### Screening crystals that contain oxygen for a target volume per atom

We look among 12 crystals that contain oxygen for one with a volume per atom of 9.43 Å³, within 0.30 Å³. The volume per atom is calculated for one candidate at a time, with SevenNet-0 in SevenNet. The known mean atomic masses of the candidates are as follows.

| candidate | structure | mean atomic mass (u) |
|---|---|---|
| BaSr3O4 | Pm-3m | 58.02 |
| TiZnO3 | R-3 | 32.25 |
| SiGeSnO6 | P2 | 35.05 |
| Zr3NbO8 | R-3m | 41.21 |
| CaSc2CO2 | I4/mmm | 29.00 |
| K2NbBiO6 | P4/mmm | 47.61 |
| Li4TeO5 | P-1 | 23.54 |
| SrCa4O5 | C2/m | 32.79 |
| LaSc2BiO6 | P-3m1 | 53.38 |
| NbPb2O4 | I4/mmm | 81.61 |
| ZrTiSi2O8 | I-4m2 | 26.94 |
| CuAsC2O6 | R-3 | 25.85 |

In earlier results for crystals that contain oxygen, a larger volume per atom mostly comes with a higher mean atomic mass. Candidates are chosen with this in mind. A first calculation, for BaSr3O4, gives 18.91 Å³. This is too high, so a crystal with a lower mean atomic mass is next: Li4TeO5, with 23.54 u. It gives 9.59 Å³. It meets the target within the tolerance. The search ends after two runs.